At which biaxial strain in the (001) plane does the density of PdPt4 (C2/m) reach 19.597 g/cm³, within 0.010 g/cm³? PBEsol calculations in the unnamed plane-wave code answer this. Only the settings -1, -0.5, 0, +0.5 and +1 % can be computed.

Starting at 0 %, the value is 19.743 g/cm³.

It is known that stretching a crystal usually lowers its density. The value so far is too high, so the search continues with +1 %, which yields 19.602 g/cm³.

This matches the target within the tolerance. The search ends here, after two runs.